Which of 8 crystals of space group I4/mmm that contain tin has a volume per atom of 14.7 Å³, within 0.5 Å³? We answer this by calculating candidates one by one with SCAN in VASP. For each candidate, the mean atomic mass is known in advance, as listed here.

```
candidate  mean atomic mass (u)
SnPb2SeS2                   113
Sn                          119
Ba2SnO4                      65
SnPb2S3                     105
VRh2Sn                       94
Sn4PbTe5                    132
Sn4PbSe5                    108
Sr2SnO4                      51
```

In earlier results for crystals of space group I4/mmm that contain tin, the mean atomic mass and the volume per atom mostly rise together, those with a higher mean atomic mass having a larger volume per atom. We follow this trend in choosing.

The first candidate is Sn, and its volume per atom comes out as 26.8 Å³. The value lies above the target, so the next candidate should have a lower mean atomic mass. We choose Ba2SnO4 (65 u) and obtain 16.4 Å³. Following a straight line through the previous two results leads to a mean atomic mass of about 56 u, so the next candidate is Sr2SnO4, at 51 u. It gives 14.8 Å³. This settles the question: Sr2SnO4 gives 14.8 Å³, close enough to 14.7 Å³, after three runs.